Calculations with PET-MAD-S 1.6 in UPET 0.3.1 were run one candidate at a time to find which of 10 crystals of space group R-3m gives a longitudinal speed of sound of 3.0 km/s within 0.2 km/s.

Values of mean nearest-neighbour distance for all candidates, taken from previous calculations, were as follows.

| candidate | mean nearest-neighbour distance (Å) |
|---|---|
| NaInF4 | 2.1717 |
| PtSn3S8 | 2.4795 |
| HgGeTe2 | 2.9959 |
| W2Mo5 | 2.7297 |
| GeSn4Te5 | 3.1368 |
| Zr2HfAl2N5 | 2.1375 |
| Cs2CdPbF6 | 2.4693 |
| Ta2NbW2C5 | 2.1968 |
| CsLaTe2 | 3.4020 |
| Y5Al2N7 | 2.3295 |

Among crystals of space group R-3m, earlier data showed mean nearest-neighbour distance and longitudinal speed of sound mostly moving in opposite directions: a larger mean nearest-neighbour distance usually meant a lower longitudinal speed of sound. Candidates were picked accordingly.

1. The search started with W2Mo5, which gave 5.1 km/s.
2. Since the value exceeded the target, CsLaTe2 was chosen for its larger mean nearest-neighbour distance of 3.4020 Å. The result was 2.9 km/s.

This crystal matched the requirement, and the search ended after two runs.